At what strain along [001] under uniaxial stress does HfNb2N3 (I4/mmm) have a density of 10.31 g/cm³, to within 0.01 g/cm³? I find out with calculations in VASP, using PBEsol. I can only run calculations at the following settings: -2, -1, 0, +1 and +2 %.

A first calculation at 0 % yields 10.38 g/cm³.

I next try +1 %, because the current value is too high and stretching a crystal usually lowers its density. The run gives 10.31 g/cm³.

This meets the target of 10.31 g/cm³ within the tolerance, so no further run is needed.